For CdSe (zinc blende), the aim is an electron affinity of 4.02 eV, within 0.03 eV. The thickness of a film with (110) faces is varied, and each setting is calculated with r2SCAN in GPAW 26.7.0. Runs can be carried out at 4.3, 6.5, 8.7 and 10.9 Å, and at no other setting.

The initial run is made at 4.3 Å and gives 3.73 eV. The first run used an extreme setting, and its value was too low. Only settings on one side therefore remain. The next run uses 6.5 Å. It gives 4.03 eV. This meets the target of 4.02 eV within the tolerance. Two runs were needed in total.